**Finding a crystal with a target formation energy among crystals that contain zirconium**

Here the search runs over crystals, not settings: 15 crystals that contain zirconium, each calculated in turn with LDA in VASP, until one has a formation energy of −1.505 eV/atom within 0.100 eV/atom. Earlier calculations give the mean nearest-neighbour distance of each candidate:

```
candidate            mean nearest-neighbour distance (Å)
Zr2Pt2Si3Ge (Pmm2)                                  2.56
ZrHfO4 (R-3m)                                       2.16
ZrTiN2 (P3m1)                                       2.16
ZrNbSiGe (Pmm2)                                     2.63
Zr2HfSe6 (Immm)                                     2.73
ZrNbC (P2/m)                                        2.18
Sr2ZrTiO6 (P4mm)                                    2.08
Zr2TeN (Pmm2)                                       2.49
ZrTaNbN3 (Imm2)                                     2.18
Ba4ZrHf3O12 (Im-3m)                                 2.23
Zr2HfS6 (P-3m1)                                     2.52
ZrHf2NbO8 (Pmm2)                                    2.05
SrCaZrTiO6 (I-4)                                    2.06
Zr2Hf2C3N (R3m)                                     2.27
SrZrAl2O6 (R32)                                     1.94
```

In earlier results for crystals that contain zirconium, the formation energy mostly rises with the mean nearest-neighbour distance, so a larger mean nearest-neighbour distance points to a higher formation energy. This guides our choice.

First comes Ba4ZrHf3O12: −3.770 eV/atom. The result is below the target, so we move to a larger mean nearest-neighbour distance. The crystal ZrNbSiGe, at 2.63 Å, gives −0.496 eV/atom. From the last two results, a linear estimate gives a mean nearest-neighbour distance of about 2.51 Å. We take Zr2HfS6, the nearest remaining crystal at 2.52 Å, and get −1.494 eV/atom. Zr2HfS6 gives −1.494 eV/atom, close enough to −1.505 eV/atom, so the search ends here after three runs.